Setting the density of SbSBr (Pnma) through the biaxial strain in the (100) plane

To find the biaxial strain in the (100) plane for which the density of SbSBr (Pnma) is 5.02 g/cm³ (within 0.01 g/cm³), I ran a series of PBE+D3(BJ) calculations in Quantum ESPRESSO. Only -1.2, 0, +1.2 and +2.4 % can be used as settings.

A first run at +1.2 % results in 4.88 g/cm³. The value so far is too low. Since stretching a crystal usually lowers its density, I moved to 0 %, which gave 4.95 g/cm³.

A linear estimate from the last two points gives about -1.2 %, so I chose the nearest available setting, -1.2 %. This yields 5.02 g/cm³. This is within the tolerance of the target, so I stopped the search here.

Below, each run mentioned in the text appears in the order in which I performed it.

| strain (%) | density (g/cm³) |
|---|---|
| 1.2 | 4.88 |
| 0 | 4.95 |
| -1.2 | 5.02 |